Tuning the energy above the undeformed crystal of InPd (CsCl type) by shear strain ε_xy

We searched for the shear strain ε_xy that brings the energy above the undeformed crystal of InPd (CsCl type) to 1.3 meV/atom within 0.2 meV/atom, calculating each setting with PBE in the unnamed plane-wave code. The available runs are restricted to +0.29, +0.57, +0.86, +1.14, +1.43, +1.71 and +2 %, and intermediate settings were not computed.

The search began at +0.86 %, where the value is 0.7 meV/atom.

Given that the energy rises as the crystal is deformed further, a value that is too low points toward +1.14 %, and the run there gave 1.3 meV/atom. That is close enough to the target, 1.3 meV/atom, and the search stops here after two runs.